Our goal is a crystal with a band gap of 3.46 eV, allowing 0.20 eV either way. There are 14 crystals that contain lanthanum to choose from, and each calculation, done with LDA in the unnamed code, covers one of them. To guide the choice, we use the mean atomic mass, which is known for all candidates:

```
candidate                  mean atomic mass (u)
LaAlO3 (cubic perovskite)                 42.78
LaWN3 (R3c)                               72.95
LaNi2Ge2 (I4/mmm)                         80.31
LaIrSi3 (I4mm)                            83.08
LaTiO2N (P2_1)                            46.56
LaI3 (Cmcm)                              129.90
LaOF (P4/nmm)                             57.97
LaPd (Cmcm)                              122.66
LaNbO4 (I4_1/a)                           49.30
LaTi (CsCl type)                          93.39
LaPd3 (Pm-3m)                            114.54
La2InNi2 (P4/mbm)                        102.01
SrLaAlO4 (I4mm)                           45.36
La2O3 (Ia-3)                              65.16
```

To choose the next candidate, we use a trend from earlier results for crystals that contain lanthanum: where the mean atomic mass is higher, the band gap is mostly smaller.

Starting with LaIrSi3, we get 0.00 eV.

This is too low, so a crystal with a lower mean atomic mass is chosen next: SrLaAlO4, with a mean atomic mass of 45.36 u. It gives 2.94 eV.

Being below the target, the result points to a lower mean atomic mass. For LaAlO3 (mean atomic mass 42.78 u), the calculation gave 3.41 eV.

That matches the target of 3.46 eV, so the search ends with this crystal.